# Adjustment of biaxial strain in the (0001) plane to reach the required birefringence of BaTiO3 (R3m)

Objective: find the biaxial strain in the (0001) plane at which the birefringence of BaTiO3 (R3m) reaches -0.17, within 0.01. Method: PBEsol calculations in Quantum ESPRESSO 7.5. The accessible settings are limited to -3, -1.5, 0, +1.5 and +3 %.

A first calculation at 0 % returns -0.10. Since the result exceeds the target and a single point gives no direction, a probe at -1.5 % follows. It returns -0.06.

The last two runs, joined by a straight line, give an estimate of about +2.6 %. The next run is at +3 %, the nearest setting available, and gives -0.17. The result meets the target of -0.17 within tolerance. The search ends after three runs.